The target is a density of 4.63 g/cm³ for BaS (rock salt), with a tolerance of 0.08 g/cm³. The share of S replaced by O is varied, and each setting is calculated with PET-OMAD-S in UPET. Only the values 0, 25, 50, 75 and 100 % can be sampled in the calculations.

At 100 %, the first run gives 6.09 g/cm³.

Run one used the outermost setting, and the value came out too high. The remaining settings are all on one side. The search moved to 50 %. This run gave 4.93 g/cm³.

The last step went the right way but not far enough. The next run is at 25 %, further on, and gives 4.62 g/cm³.

This result lies close enough to the target of 4.63 g/cm³. The search stops after three runs.